Sequential SevenNet-l3i5 calculations in SevenNet are used to identify, among 11 crystals that contain aluminium, a crystal with a maximum zone-centre phonon frequency without LO shift of 272.30 cm⁻¹ within 20.00 cm⁻¹.

The candidates and their known mean atomic mass:

```
candidate   structure  mean atomic mass (u)
BaZrAl2O6         R32                  37.9
SrZrAl2O6         R32                  32.9
Al3AsP2          P3m1                  36.3
GaAlSb2          C222                  85.1
TiAl3Ni3W         R3m                  61.1
Al3CuRh         P-3m1                  49.5
SrAl2SnO6      P4/mmm                  35.6
Mg3Al2O6          R3m                  20.3
AlGa3In2N6       P3m1                  45.8
AlGa2P2N         Imm2                  40.4
AlGa4InAs6       P3m1                  72.5
```

Previous results for crystals that contain aluminium establish a tendency for the maximum zone-centre phonon frequency without LO shift to be lower where the mean atomic mass is higher. The search makes use of this.

Initial candidate: Mg3Al2O6, with 703.30 cm⁻¹.

This is above the target, so the next candidate has a higher mean atomic mass: TiAl3Ni3W, with a mean atomic mass of 61.1 u. It gives 328.65 cm⁻¹.

A straight line through the last two results places the target at a mean atomic mass of about 67.2 u. The closest remaining candidate is AlGa4InAs6 (72.5 u), which gives 324.04 cm⁻¹.

The next candidate, GaAlSb2, has a higher mean atomic mass of 85.1 u, chosen because the last result was too high. Its result is 210.80 cm⁻¹.

We find no crystal that meets the criterion. The expected mean atomic mass lies between 72.5 u and 85.1 u, as inferred from the computed values and the rule used to select candidates. None of the candidates not yet computed has a mean atomic mass in that range. The closest computed value, 324.04 cm⁻¹, belongs to AlGa4InAs6.